Which of 10 crystals that contain sulfur has a density of 7.98 g/cm³, within 0.20 g/cm³? To find out, we run GFN1-xTB calculations in tblite 0.8.0, one candidate per run. What we have to start with is the mean atomic mass of each one:

```
candidate  structure  mean atomic mass (u)
TiS2        fluorite                 37.33
W2SeS3          P2/m                 90.47
PtW3S8         P-6m2                 83.59
NbWMo2S8        Pmm2                 60.43
ReW3Se6S2         Pm                106.31
WS2              R3m                 82.65
W3MoS8         P-6m2                 75.33
W3MoSe2S6       Imm2                 83.15
TiNbS4          Cmmm                 44.84
W2Mo2Se7S         Cm                 95.37
```

Going by earlier results for crystals that contain sulfur, those whose mean atomic mass is higher mostly have a density that is higher. That steers the next pick.

The search opens with PtW3S8, with a density of 8.22 g/cm³.

The result exceeds the target, and the search turns to a lower mean atomic mass. The choice is WS2, at 82.65 u, which yields 8.10 g/cm³.

This is the crystal that meets 7.98 g/cm³, and we stop.